The question is at which share of Se replaced by Te the lattice parameter a of CaSe (rock salt) reaches 6.10 Å, within 0.02 Å. I answer it with PET-OMat-S calculations in UPET. The available runs cover 0, 25, 50, 75 and 100 %, with nothing in between.

The first run, at 50 %, gives 6.20 Å. The value lies above the target. To find the direction, I add a run at 0 %, which gives 5.97 Å. A straight line through the last two runs reaches the target at about 28 %. The nearest setting available is 25 %, and it gives 6.09 Å. That result is close enough to 6.10 Å, and the search ends after three runs.